This entry searches 13 crystals of space group I-4m2 for a maximum zone-centre phonon frequency without LO shift of 592 cm⁻¹, allowing a deviation of 10 cm⁻¹. Each candidate is calculated separately with PET-OMAD-S in UPET 0.3.1.

The bulk modulus of each candidate, known from earlier calculations, is listed in the table below.

| candidate | bulk modulus (GPa) |
|---|---|
| Mg5Se2S3 | 51.6 |
| MgZn2Se3 | 56.0 |
| Cd4HgSeS4 | 58.1 |
| TiNiRuSi2 | 181.2 |
| B7PN6 | 318.4 |
| Cd5TeSe4 | 48.9 |
| Al2GaAsN2 | 129.4 |
| Ga3As2P | 68.4 |
| Al2In3P5 | 72.1 |
| ScSnSe2I | 40.2 |
| AlIn2AsN2 | 111.2 |
| Al2InAsN2 | 117.5 |
| Si4Ge5Pb | 67.1 |

Among crystals of space group I-4m2, a higher bulk modulus has generally gone together with a higher maximum zone-centre phonon frequency without LO shift in earlier results, and the search makes use of this.

The search begins with Cd4HgSeS4. Its maximum zone-centre phonon frequency without LO shift is calculated to be 279 cm⁻¹. Since the value is too low, Al2GaAsN2 is calculated next, its bulk modulus (129.4 GPa) being higher. The result is 597 cm⁻¹. This value agrees with the target of 592 cm⁻¹ within the tolerance, so this crystal is the one sought.